Calculations with G0W0@PBEsol in VASP were made to find at which biaxial strain in the (110) plane the minimum direct gap of ZrTi3O8 (P-4m2) would come to 3.809 eV, with a tolerance of 0.006 eV. The calculations started from structures that had already been relaxed with r2SCAN. No settings other than -3.6, -2.4, -1.2 and 0 % could be used for the runs.

A first run was made at 0 %. It gave 3.874 eV. The first run used the extreme setting at one end of the available range, and its value was already too high. Only settings on one side of it could therefore bring the value down, and the next run used -2.4 %, which gave 3.807 eV. This met the target: at -2.4 %, the value was 3.807 eV, after two runs in all. Between the runs, a value of exactly 3.809 eV was estimated to lie at about -2.33 %.